For NiPtSiGe (P4mm), we search for the biaxial strain in the (010) plane at which the density equals 10.18 g/cm³ within 0.01 g/cm³. All runs use PET-OMat-S in UPET 0.3.1. Only 0, +1.5, +3 and +4.5 % are available as settings for the runs.

The first run, at 0 %, gives 10.42 g/cm³. The current result is too high. We use the fact that stretching a crystal usually lowers its density and choose +1.5 % as the next setting. This run gives 10.34 g/cm³. A linear estimate puts the target at about +4.5 %. The closest available setting is +4.5 %, which yields 10.18 g/cm³. The result meets the target 10.18 g/cm³ within the tolerance, and we stop here after three runs.